Search for the share of Al replaced by In that sets the mean nearest-neighbour distance of MgAlPO5 (P2_1/c)

At what share of Al replaced by In does the mean nearest-neighbour distance of MgAlPO5 (P2_1/c) reach 1.691 Å, within 0.003 Å? Calculations with PBEsol in the unnamed plane-wave code are used to answer this. The available settings are limited to 0, 25, 50, 75 and 100 %.

A first calculation at 25 % gives 1.660 Å. This falls short of the target. A second run at 75 % is needed to find the direction, and it gives 1.691 Å. The target value 1.691 Å is reached within the tolerance, which ends the search.